Among 11 crystals that contain cadmium, one with a minimum direct gap of 1.28 eV to within 0.20 eV is sought. Each candidate in turn is calculated with G0W0@PBE in ABINIT. Relaxation of the crystal structures had been done with PBEsol before the present calculations. Below, each candidate is listed with its mean atomic mass, which is already known.

```
candidate         structure  mean atomic mass (u)
Cd3Te2S                P3m1                104.08
CsKCdSe2              P-4m2                 88.47
CsCdF3     cubic perovskite                 60.46
Cd3SeS2                P3m1                 80.05
MgCd2S3                P3m1                 57.55
MgCdSeS                P3m1                 61.94
CdSe               wurtzite                 95.69
Cd2SeS                P-4m2                 83.96
MgZnCdO3               P3m1                 41.68
CdTe               wurtzite                120.00
ZnCdF4                 Cmmm                 42.30
```

Earlier results for crystals that contain cadmium show that those with a higher mean atomic mass mostly have a smaller minimum direct gap. This relation guides the choice among the candidates.

The first candidate is ZnCdF4, whose minimum direct gap comes out as 6.11 eV. Too high a result calls for a higher mean atomic mass. The choice falls on Cd3Te2S, whose mean atomic mass is 104.08 u, and it gives 0.77 eV. The last two results, joined by a straight line, point to a mean atomic mass of about 98.18 u. The next candidate is CdSe, whose mean atomic mass of 95.69 u comes closest, and it gives 1.32 eV. With this result the search is complete after three runs, and this crystal is the one sought.